Screening crystals of space group Amm2 by bulk modulus

Among 11 crystals of space group Amm2, one with a bulk modulus of 59.93 GPa is sought. The tolerance is 4.00 GPa. Candidates are calculated one after the other with PBEsol in VASP 6.6.1. For each candidate, the mean nearest-neighbour distance is known from previous calculations. The table collects these values.

| candidate | mean nearest-neighbour distance (Å) |
|---|---|
| Al4AsP3 | 2.3793 |
| CaZn3O4 | 1.9823 |
| MgV2ZnO6 | 1.8189 |
| Si3PbC4 | 1.9253 |
| B4AsP3 | 1.9660 |
| Ga2In2AsP3 | 2.4298 |
| Ga4AsP3 | 2.3639 |
| TiTaGe2 | 2.6994 |
| Ga4As3P | 2.4049 |
| ZnCd3TeSe2S | 2.5541 |
| Ga2In2Sb3As | 2.6205 |

Among crystals of space group Amm2, a larger mean nearest-neighbour distance mostly goes with a lower bulk modulus. Earlier results show this. The choice of candidate follows from it.

The opening candidate is B4AsP3, with a result of 161.79 GPa. That is too high. The next candidate has a larger mean nearest-neighbour distance. It is Ga2In2Sb3As, with a mean nearest-neighbour distance of 2.6205 Å. It gives 49.31 GPa. The last two results define a straight line. It reaches the target at a mean nearest-neighbour distance of roughly 2.5587 Å. ZnCd3TeSe2S, at 2.5541 Å, is the nearest remaining crystal. It yields 50.80 GPa. The value falls short. A smaller mean nearest-neighbour distance should help. Ga2In2AsP3 has 2.4298 Å and gives 71.08 GPa. The search ends without a match. The results so far and the search rule put the wanted mean nearest-neighbour distance between 2.4298 Å and 2.5541 Å. No untried candidate falls in that range. The closest result came from ZnCd3TeSe2S, at 50.80 GPa. The search took four runs.